Search over share of Cl replaced by Br for a target band gap in YClO (P4/nmm)

The following runs, performed with PBEsol in VASP 6.6.1, seek the share of Cl replaced by Br that brings the band gap of YClO (P4/nmm) to 4.98 eV, with a tolerance of 0.03 eV. The structural parameters on which these values rest were obtained in an earlier relaxation with PBE. Calculations are available only at the following settings: 0, 25, 50, 75 and 100 %.

The search begins at 50 %, where the result is 4.60 eV. The value is too low, and one run alone does not indicate how the setting should change. A second calculation at 75 % yields 4.55 eV. The direction of the last step was wrong. A run on the opposite side, at 25 %, gives 4.73 eV. Since the value approached the target without reaching it, the next setting, 0 %, lies further in the same direction. The result is 5.00 eV. The deviation from the target is within the tolerance, and the search stops here.